# MgTe (wurtzite): finding the right biaxial strain in the (11-20) plane for a target strain normal to the plane

Looking for the biaxial strain in the (11-20) plane that puts the strain normal to the plane of MgTe (wurtzite) at -1.0 % to within 0.2 %, using PBE calculations in GPAW. The available settings are limited to -2, -1, +1 and +2 %, and the answer must be sought among these.

The first run, at -1 %, gives 1.0 %.
With the value too high and knowing that a crystal that is stretched in a plane usually gets thinner across it, we step over to +1 %. That run gives -0.9 %.
Close enough to -1.0 %, so we're done.